Finding the biaxial strain in the (001) plane that gives Zn2SiO4 (I-42d) the wanted density

I wanted to find the biaxial strain in the (001) plane at which Zn2SiO4 (I-42d) had a density of 4.699 g/cm³, to within 0.005 g/cm³, and ran rigid-ion Morse calculations in LAMMPS 22 Jul 2025 to find it. The set of settings open to calculation was -3, -2, -1 and 0 %, and nothing else.

The first run, at 0 %, gave 4.667 g/cm³.

With the result too low, I used the fact that stretching a crystal usually lowers its density to pick the side of the next step. −1 % gave 4.698 g/cm³.

That was within the tolerance of the target, so the search stopped there.